## Search among films that contain zinc for a target band gap

Sought: a crystal among 10 films that contain zinc whose band gap is 2.54 eV, within 0.10 eV. The band gap is obtained with LDA in VASP, for one candidate at a time. The following table lists the candidates together with their mean nearest-neighbour distance, taken from earlier calculations.

```
candidate          crystal structure                     film  mean nearest-neighbour distance (Å)
InGaZnO4(11-20)                  R3m                    6.6 Å                                 1.92
Zn3Al8Tl4Pt3(100)                  –   9 Å, Tl at the surface                                 2.55
MgZn2TeS2(010)                     –  12 Å, Te at the surface                                 2.34
MgZn3O4(11-20)                  P3m1                    4.8 Å                                 1.88
TiZnMoO6(010)                     Cm                    7.3 Å                                 1.80
Li3Zn5Ag2(001)                     –   7 Å, Ag at the surface                                 2.57
ZnPd(11-20)                     R-3m                    8.5 Å                                 2.53
ZnSe(110)                zinc blende                    9.8 Å                                 2.38
MgZn2S3(010)                      Cc                   11.5 Å                                 2.29
LiZn(001)                          –   7 Å, Li at the surface                                 2.55
```

The choice was guided by earlier results for films that contain zinc, in which the band gap is mostly smaller where the mean nearest-neighbour distance is larger.

InGaZnO4(11-20) is calculated first. A band gap of 1.66 eV is obtained. A crystal with a smaller mean nearest-neighbour distance is required, as the last value is too low. TiZnMoO6(010), whose mean nearest-neighbour distance is 1.80 Å, yields 2.54 eV. The target 2.54 eV is thereby met, so this crystal was taken as the one looked for.